Goal: pick, from 14 crystals of three elements, a crystal with a minimum direct gap of 0.881 eV within 0.090 eV. The minimum direct gap comes from LDA runs in Quantum ESPRESSO, one candidate at a time. A prior r2SCAN+rVV10 relaxation fixes the structures used here.

The table below lists the known mean atomic mass of each candidate.

```
candidate  structure  mean atomic mass (u)
Ge2OF2          C2/m                  39.9
Mo2TeS3         P3m1                  69.3
GaBN2          P-62m                  27.1
Sn2OF2          C2/m                  58.3
PbIF          P4/nmm                 117.7
ScB2N3          Fmm2                  18.1
ZnPbSe2           Cm                 107.6
SiPb5O8          P-1                  85.1
GeBi2Te4        R-3m                 143.0
Ge4Se3S           Pm                  69.9
ZnSnTe2        P-6m2                 109.8
InB2N3          Fmm2                  29.7
Sc2Ge2Se5      P-3m1                  70.0
AlBN2           P3m1                  16.5
```

The choice draws on earlier results for crystals of three elements: where the mean atomic mass is higher, the minimum direct gap is mostly smaller.

We start with ScB2N3, which gives 1.990 eV.

Too high. The next choice is Mo2TeS3, with a higher mean atomic mass of 69.3 u, and it returns 0.887 eV.

That result matches the target within the tolerance, and this crystal is the one the search looks for.